Determination of the pressure at which LiGeBO4 (I-4) attains a specified band gap

Calculations with LDA in ABINIT 10.8.3 are carried out at several values of the pressure until the band gap of LiGeBO4 (I-4) lies within 0.01 eV of 4.72 eV. The calculations start from structures relaxed beforehand with PBEsol. Results can be obtained at 0, 1.5, 3 and 6 GPa and at no other setting.

Starting at 0 GPa, one obtains 4.59 eV. The search began at the end of the range. That first value was too low. So the remaining settings all lie on one side. Next comes 1.5 GPa, which gives 4.66 eV. Linear estimation from the last two runs suggests 2.8 GPa. Taking the nearest available setting, 3 GPa, one obtains 4.72 eV. That result lies within the tolerance, and the search is complete.